**A worked search: electron affinity across films that contain gallium**

This example shows how to search 14 films that contain gallium for an electron affinity of 4.6 eV, to within 0.1 eV, by calculating the electron affinity of one candidate at a time with r2SCAN in VASP 6.6.1. A separate method, PBE, was used to relax the crystal structures before these calculations were run.

From earlier calculations we already know the band gap of each candidate:

| candidate | crystal structure | film | band gap (eV) |
|---|---|---|---|
| AlGa2In2P5(11-20) | R3m | 8.0 Å | 1.7 |
| Al2GaB3P3N3(10-10) | P31m | 4.8 Å | 1.8 |
| AlGaInP3(010) | Imm2 | 8.0 Å | 1.5 |
| ScAlGaN3(010) | Imm2 | 8.8 Å | 2.4 |
| Al4GaP5(100) | I-4m2 | 5.8 Å | 0.7 |
| Al3GaPN3(11-20) | P3m1 | 8.3 Å | 1.0 |
| Al2Ga2InSb5(11-20) | R3m | 6.7 Å | 0.3 |
| Al2GaSb3(11-20) | P3m1 | 8.8 Å | 1.0 |
| AlGa2SbAs2(100) | I-4m2 | 8.4 Å | 1.1 |
| Al5Ga3In2N10(11-20) | – | 8 Å, In at the surface | 1.6 |
| Ga2O3(100) | C2/m | 18.2 Å | 2.6 |
| Li2AlGaO4(010) | C2/m | 7.2 Å | 3.1 |
| GaAlSb2(11-20) | P3m1 | 6.6 Å | 0.7 |
| ScGaO3(100) | C2/m | 12.7 Å | 4.0 |

We can use earlier results for films that contain gallium here: those with a larger band gap mostly have a smaller electron affinity, so this guides the choice.

1. First, AlGa2In2P5(11-20): the calculation gives 4.0 eV.
2. That is too low, so we pick a crystal with a smaller band gap: Al3GaPN3(11-20), whose band gap is 1.0 eV. It gives 3.8 eV.
3. For Al3GaPN3(11-20), the result moved away from the target, not towards it. The band gap clearly does not tell the whole story, so the search goes on. We are below the target, so we go to Al2Ga2InSb5(11-20), whose band gap is smaller at 0.3 eV. This gives 4.6 eV.

This lies within the tolerance, so we have found our crystal after three runs.